We look for a crystal among 8 crystals of space group Imm2 that contain nickel with a maximum zone-centre phonon frequency without LO shift of 239.47 cm⁻¹, to within 6.00 cm⁻¹. Each candidate is calculated separately, using MACE-MPA-0 in MACE.

The table below lists the mean nearest-neighbour distance of every candidate, as known from earlier calculations.

| candidate | mean nearest-neighbour distance (Å) |
|---|---|
| CoNiRuSi6 | 2.3445 |
| NbNiPt | 2.7164 |
| VNiPt | 2.6117 |
| NiCuRu | 2.5777 |
| TiAl2Ni2W | 2.5105 |
| Al3CoNi | 2.3968 |
| Fe3CoNi3 | 2.4925 |
| CoNi2Cu4 | 2.4854 |

For crystals of space group Imm2 that contain nickel, earlier results suggest that the maximum zone-centre phonon frequency without LO shift is mostly lower when the mean nearest-neighbour distance is larger. The choice of candidates follows this trend.

For the first candidate, CoNiRuSi6, the calculation gives 372.34 cm⁻¹.

That is too high, so the next candidate has a larger mean nearest-neighbour distance: Fe3CoNi3, with 2.4925 Å. It gives 236.38 cm⁻¹.

This crystal therefore meets the target of 239.47 cm⁻¹, and the search is complete after two runs.